We ask at which biaxial strain in the (0001) plane the in-plane stress of NaN3 (R-3m) reaches -0.620 GPa, within 0.060 GPa. We answer this with PBEsol calculations in VASP 6.6.1. Calculations are available only at -1.6, -0.8, +0.8 and +1.6 %.

The initial setting is +1.6 %. It yields 0.608 GPa. The result to date is too high. The next step follows from the fact that more stretching needs more tensile stress. Setting -0.8 % gives -0.312 GPa. A straight line through the last two runs reaches the target near -1.60 %. The nearest available setting is -1.6 %. It gives -0.646 GPa. This agrees with the target within the tolerance, and the search ends.